The target is a Fermi velocity of 8.811 ×10⁵ m/s, within 0.200 ×10⁵ m/s. The candidates are 14 crystals that contain tellurium. They are calculated one after the other with PBEsol in SIESTA.

The following table gives the mean atomic mass, known in advance, for all candidates:

\begin{tabular}{lrr}
\hline
candidate & structure & mean atomic mass (u) \\
\hline
ZnCdTe2 & R-3m & 108.2 \\
HgGeTeS & P4/mmm & 108.2 \\
PtTe & NiAs type & 161.3 \\
AgSbTe2 & R-3m & 121.2 \\
Cd2TeSe & P4/mmm & 107.8 \\
GaAuTe2 & R-3m & 130.5 \\
Zn2TeSe & R-3m & 84.3 \\
PdTeSe & P3m1 & 104.3 \\
ZrTe & zinc blende & 109.4 \\
InCuTeS & R3m & 84.5 \\
MnNiTe2 & P-3m1 & 92.2 \\
LuTe & rock salt & 151.3 \\
TlAuTe2 & I-4m2 & 164.1 \\
PdTe & zinc blende & 117.0 \\
\hline
\end{tabular}

Among crystals that contain tellurium, those with a higher mean atomic mass mostly have a higher Fermi velocity. We use this trend to choose the next candidate.

ZnCdTe2 is calculated first and gives 5.516 ×10⁵ m/s.

Too low. Next comes LuTe, whose mean atomic mass is higher at 151.3 u. Its result is 8.806 ×10⁵ m/s.

This crystal is the one we were looking for. The search ends after two runs.